The task is to find the biaxial strain in the (0001) plane at which TaNbS4 (P-6m2) has a mean nearest-neighbour distance of 2.4747 Å, to within 0.0010 Å. I use rev-vdW-DF2 in CP2K for the runs. Calculations can be run at 0, +0.8, +1.6 and +2.4 %, but not at values in between or beyond these.

Starting at +2.4 %, I get 2.4959 Å. At this point the result was too high. It is known that stretching a crystal usually moves its atoms apart, so the next run used +1.6 % and gave 2.4889 Å. A linear estimate from the last two runs puts the target near −0.02 %, so I run at 0 %, the closest setting available. It gives 2.4754 Å. With that, the target is met and no further runs are needed.